Candidates from crystals of four elements with a target effective hole mass

One candidate at a time, the effective hole mass of 13 crystals of four elements is calculated with r2SCAN+D4 in the unnamed code until one comes to 0.536 mₑ, within 0.070 mₑ. Candidates and their band gap, from prior calculations:

```
candidate    structure  band gap (eV)
SiBPN4              R3           4.81
LiMg2InS4        I-42m           3.32
Zn8TeSe3S4          Pm           1.31
Mg3Zn2CdSe6       P3m1           1.90
Al2GaInS6           R3           2.27
AlGa4InAs6          R3           0.87
MgAg2SiS4       Pmn2_1           2.19
Zn2GaNO2        Cmc2_1           1.60
ZnGaCuS3            Cm           1.01
Mg2GaAgS4        I-42m           2.67
MgZnCd2Te4          Pm           1.63
Al4SbAs2P          R3m           0.72
Zn2AlAgO4        I-42m           0.78
```

For crystals of four elements, previous results link a larger band gap to a larger effective hole mass in most cases, which informs the next choice. First calculated: MgZnCd2Te4, at 0.340 mₑ. The value is below the target, so Mg3Zn2CdSe6 comes next. Its band gap, 1.90 eV, is larger, and its result is 0.526 mₑ. This crystal meets the criterion, so no further candidates are checked.